Let's find the strain along [001] under uniaxial stress at which the uniaxial stress of VNiCu (Imm2) hits −9.3 GPa, within 0.8 GPa. We use the unnamed code with PBEsol for each run. The list of possible settings is short: -3, -1.5, +1.5 and +3 %. Nothing outside that list can be run.

We begin at −1.5 %, which gives −4.5 GPa. The value so far is too high. We know that more stretching needs more tensile stress, so the next setting should be on the side this points to. That is −3 %, and it gives −9.7 GPa.

This result is close enough to the target of −9.3 GPa, which ends the search. An interpolation between the runs suggests that exactly −9.3 GPa is reached at about −2.88 %.